Which of 11 crystals that contain zinc has a minimum direct gap of 5.96 eV, within 0.20 eV? The minimum direct gap is calculated with G0W0@PBE in VASP, one candidate at a time. The structures were not relaxed with the method used here but were obtained earlier with LDA. The following table gives the known mean atomic mass of every candidate.

```
candidate  structure  mean atomic mass (u)
ZnCdTeSe        Pmm2                    96
ZnO         wurtzite                    41
ZnTe        wurtzite                    96
MgZn2S3         P3m1                    42
ZnO         P4_2/mnm                    41
Zn3CdSe3S        R3m                    72
Mg3ZnO4         R-3m                    25
ZnSe        wurtzite                    72
MgZnO2         P-4m2                    30
MgZnO2          P3m1                    30
Mg5ZnO6        P-3m1                    24
```

For crystals that contain zinc, earlier results suggest that a higher mean atomic mass usually comes with a smaller minimum direct gap, so the choice follows that trend. The first candidate is Zn3CdSe3S. Its minimum direct gap comes out as 2.18 eV. The result is below the target. The next candidate should have a lower mean atomic mass, and Mg5ZnO6 (mean atomic mass 24 u) gives 6.05 eV. This crystal is the one sought, and the search ends.